I want the pressure that brings the mean nearest-neighbour distance of Nb4VC5 (R-3m) to 2.186 Å, within 0.001 Å, and I find it through PET-MAD-S 1.6 calculations in UPET. Only the following settings can be used for a run: 0, 2, 4 and 6 GPa.

Starting at 2 GPa, I get 2.198 Å. The value so far is too high. Since pressure usually brings the atoms closer together, I moved to 4 GPa, which gave 2.192 Å. A linear estimate from the last two runs puts the target near 6.0 GPa, so I run at 6 GPa, the closest setting available. It gives 2.186 Å. The value is within the tolerance, which completes the search in three runs.